**Biaxial strain in its plane needed for a chosen mean nearest-neighbour distance in GaS (single layer)**

This search uses PBEsol in ABINIT to find out at which biaxial strain in its plane the mean nearest-neighbour distance of GaS (single layer) comes to 2.3642 Å, within 0.0020 Å. The available settings are limited to -1.5, 0, +1.5 and +3 %.

The search opens with a run at 0 %. The result is 2.3335 Å.
+1.5 % comes next, because the value is too low and stretching a crystal usually moves its atoms apart. This run gives 2.3467 Å.
The last two runs, joined by a straight line, suggest about +3.5 %. At +3 %, the nearest setting on offer, the result is 2.3646 Å.
That falls within tolerance, which finishes the search in three runs.